# Screening crystals that contain selenium by their band gap

We are looking for a crystal among 11 crystals that contain selenium whose band gap is 1.38 eV to within 0.07 eV. The band gap is calculated for one candidate after another, using HSE06@PBE in GPAW. The structures themselves come from an earlier relaxation with LDA, not from the method used for the properties. The table below gives the known mean atomic mass of each candidate.

```
candidate           mean atomic mass (u)
SrAu2Se4 (I4_1/a)                 113.92
Al4Cd2Se5S3 (Cm)                   58.84
Zn3SeS2 (Cm)                       56.54
MgZn3Cd2Se6 (P31m)                 76.59
Zn8Cd2Te5Se4S (Pm)                 86.69
Cs2Zn2Sb2SeS5 (Cm)                 73.28
MgZnCd4Se6 (Pm)                    84.43
Al4Cd2Se7S (R3m)                   65.54
Zn6SeS5 (P3m1)                     52.63
Cd6Te3SeS2 (Cm)                   100.03
Y2Te2Se (P-6m2)                   102.40
```

Earlier results for crystals that contain selenium show that those with a higher mean atomic mass mostly have a smaller band gap. We used this to guide our choice of candidates.

We begin the search with MgZn3Cd2Se6 and obtain a band gap of 2.18 eV. The result is above the target. Following the rule of thumb, we turn to a higher mean atomic mass and try Cd6Te3SeS2 (100.03 u), which gives 1.35 eV. This is the crystal we were looking for, so the search ends here after two runs.